The aim is the thickness of a film with (001) faces at which the density of states near the Fermi level of Co (fcc) comes to 1.173 states/eV per atom, within 0.007 states/eV per atom. The runs use PBEsol in VASP. The accessible settings are limited to 5.2, 8.7, 12.1 and 15.6 Å.

The search starts at 12.1 Å, which gives 1.159 states/eV per atom. Below the target, and with one run the way to go is unclear. The run at 15.6 Å gives 1.157 states/eV per atom. Wrong direction. The run at 8.7 Å, on the other side, gives 1.177 states/eV per atom. The value falls within the tolerance, and no further runs are needed.